Search over 8 crystals with the zinc-blende structure for a transverse speed of sound of 2.094 km/s, within 0.060 km/s. One PBE+D3 calculation per candidate, run in VASP. Known mean atomic mass of each candidate:

```
candidate  mean atomic mass (u)
ZnSe                       72.2
GaAs                       72.3
InSb                      118.3
GaSb                       95.7
AlSb                       74.4
AlAs                       51.0
BAs                        42.9
SnC                        65.4
```

Among crystals with the zinc-blende structure, a higher mean atomic mass has mostly gone with a lower transverse speed of sound in earlier results. The search uses this to pick candidates.

SnC is calculated first and gives 3.580 km/s. Above target. Next is GaSb, with a higher mean atomic mass of 95.7 u: 2.338 km/s. Too high, so a crystal with a higher mean atomic mass is next: InSb (mean atomic mass 118.3 u). It gives 1.900 km/s. Outcome of the search: no match. By the guiding rule and the data, the wanted mean atomic mass lies between 95.7 u and 118.3 u, and no untried candidate has a value between these two. Runs made: three runs. Closest value: 1.900 km/s, for InSb.